The question is which of 11 crystals of space group P6_3/mmc that contain germanium has a density of states near the Fermi level of 0.290 states/eV per atom, within 0.010 states/eV per atom. The density of states near the Fermi level is calculated with PBEsol in VASP, one candidate at a time. Values of the volume per atom from earlier calculations are available for all candidates and are given in the table.

| candidate | volume per atom (Å³) |
|---|---|
| Mo3Ge | 14.971 |
| TlGeN2 | 16.321 |
| CoSiGe | 14.149 |
| Si2Ge | 15.861 |
| Cr3Ge | 11.827 |
| Au2Ge | 17.609 |
| Ni2Ge | 11.428 |
| MnPtGe | 14.456 |
| Pd2Ge | 14.609 |
| Pt2Ge | 15.286 |
| MnRuGe | 13.192 |

In earlier results for crystals of space group P6_3/mmc that contain germanium, the density of states near the Fermi level mostly falls as the volume per atom rises, and this relation guided which candidate came next.

Starting with Pd2Ge, the calculation gives a density of states near the Fermi level of 0.513 states/eV per atom. This is too high, so a crystal with a larger volume per atom is taken next: Au2Ge, with a volume per atom of 17.609 Å³. It gives 0.287 states/eV per atom. Its result meets the target of 0.290 states/eV per atom within the tolerance, which identifies it as the crystal sought.